We search for the strain along [111] under uniaxial stress that brings the minimum direct gap of SrTiO3 (cubic perovskite) to 3.666 eV ± 0.004 eV, using G0W0@PBE in ABINIT. The crystal structures had been relaxed with LDA before these calculations. No settings other than 0, +0.5, +1 and +1.5 % can be run.

A first calculation at 0 % returns 3.750 eV. Since the first run, at the extreme setting, came out too high, the search can only move in one direction. +1 % comes next and gives 3.693 eV. A linear estimate from the last two points gives about +1.47 %. The closest setting available, +1.5 %, gives 3.667 eV. The tolerance is met, and the search concludes.